This protocol describes a search for the share of Co replaced by Ni at which the density of states near the Fermi level of CoRh (WC type) equals 1.434 states/eV per atom within 0.010 states/eV per atom. All runs use LDA (VWN) in FLEUR. We took the crystal structures from an earlier relaxation with PBEsol. Keep in mind that calculations are possible at 0, 33.3, 66.7 and 100 % and at no other settings.

We begin with 0 %, which yields 1.344 states/eV per atom. Because the opening run was made at an extreme setting and already gave a value that is too low, the search can only move in one direction. We continue with 33.3 %, which yields 1.392 states/eV per atom. From a linear estimate through the two most recent runs, the target should lie at about 62 %. The next run is at 66.7 %, the nearest available setting, and gives 1.433 states/eV per atom. The result is within the tolerance, which completes the search. In total we made three runs.